Finding a wanted band gap among crystals of space group P31m

The aim is to find, among 12 crystals of space group P31m, a crystal whose band gap is 3.350 eV within 0.080 eV. We use HSE06@PBE in GPAW 26.7.0 and calculate one candidate at a time. The crystal structures were relaxed beforehand with PBEsol.

The mean atomic mass is already known for every candidate and is listed below.

| candidate | mean atomic mass (u) |
|---|---|
| Mg3Zn3Te5Se | 82.2 |
| Mg3Hg3Se5S | 91.8 |
| Al5GaAs6 | 54.5 |
| Mg3SiGe2N6 | 27.5 |
| AlGa5P6 | 46.8 |
| Si3Ge2PbC6 | 42.4 |
| Al5GaP6 | 32.5 |
| MgZn2O3 | 33.8 |
| MgZn2Cd3Te6 | 104.8 |
| Al5GaN6 | 24.1 |
| Al5GaSb6 | 77.9 |
| AlGa5As6 | 68.8 |

The choice is guided by a trend seen in earlier results for crystals of space group P31m: a higher mean atomic mass mostly means a smaller band gap. The first candidate is MgZn2Cd3Te6, and its band gap comes out as 1.922 eV. Too low, so we pick a lower mean atomic mass. For AlGa5As6, with 68.8 u, we get 1.358 eV. With AlGa5As6, we moved away from the target, which the rule of thumb did not predict. The mean atomic mass alone does not decide the outcome. The search continues. We need a higher value, so we choose Al5GaN6 with its lower mean atomic mass of 24.1 u. It gives 5.132 eV. From the last two results, a linear estimate suggests a mean atomic mass of about 45.2 u. We take AlGa5P6, the nearest remaining crystal at 46.8 u, and get 2.213 eV. A linear estimate from the last two results places the target near a mean atomic mass of 38.0 u. The closest remaining candidate is MgZn2O3, with 33.8 u. It gives 3.314 eV. The search ends here, since this crystal is the one sought.